## Si3N4 (P6_3/m): reaching a target effective electron mass by varying the biaxial strain in the (0001) plane

We want to find the biaxial strain in the (0001) plane at which the effective electron mass of Si3N4 (P6_3/m) reaches 0.504 mₑ, within 0.001 mₑ. To answer this, we run PBE calculations in Quantum ESPRESSO 7.5. Calculations can be run only at the settings -1.5, -0.75, 0, +0.75 and +1.5 %.

The first run, at +1.5 %, gives 0.744 mₑ.

Too high at the first, end-of-range setting. That leaves settings on one side only. The next, 0 %, gives 0.504 mₑ.

This is within the tolerance, so the search ends here.